I sought the biaxial strain in the (100) plane at which the maximum zone-centre phonon frequency without LO shift of NbAs (I4_1md) reaches 262.8 cm⁻¹ within 1.0 cm⁻¹, using PET-MAD-S 1.6 calculations in UPET 0.3.1. Calculations can be carried out only at the following settings: -2.4, -1.2, 0, +1.2 and +2.4 %.

The first run, at +1.2 %, gave 265.8 cm⁻¹. With the result above the target and no direction yet known, I tried +2.4 % next, which gave 262.2 cm⁻¹. The result agrees with the target within the tolerance, and the search was complete after two runs.